## Density of WMoSe4 (Pmmn) as a function of strain along [001] under uniaxial stress

This section describes a search for the strain along [001] under uniaxial stress that brings the density of WMoSe4 (Pmmn) to 8.565 g/cm³, within a tolerance of 0.010 g/cm³. All runs used PBE+D3(BJ) in the unnamed code. The setting can take only the values -4.5, -3, -1.5 and 0 %, and no other values were available for the calculations.

We started at -1.5 %, which gives 8.408 g/cm³. Our value is too low. We know that stretching a crystal usually lowers its density, so the next setting to try is -3 %, and it yields 8.490 g/cm³.

The linear estimate based on the last two runs is about -4.4 %. At -4.5 %, the nearest setting available, the result is 8.571 g/cm³. This value is close enough to the target of 8.565 g/cm³, and no further runs are needed.